Problem: at which biaxial strain in the plane normal to [001] does the energy above the undeformed crystal of CsPbCl3 (cubic perovskite) reach 11 meV/atom, within 1 meV/atom? I answer this with LDA calculations in the unnamed code. For the calculations, I am limited to -3, -2.4, -1.8, -1.2 and -0.6 %.

My first calculation is at -1.8 %, and the result is 6 meV/atom. -3 % is the next setting I try, because the value is too low and the energy rises as the crystal is deformed further. It yields 16 meV/atom. The target lies between the results at -3 % and -1.8 %, so I try -2.4 %, which lies between them. It gives 10 meV/atom. With this I have met the target of 11 meV/atom after three runs.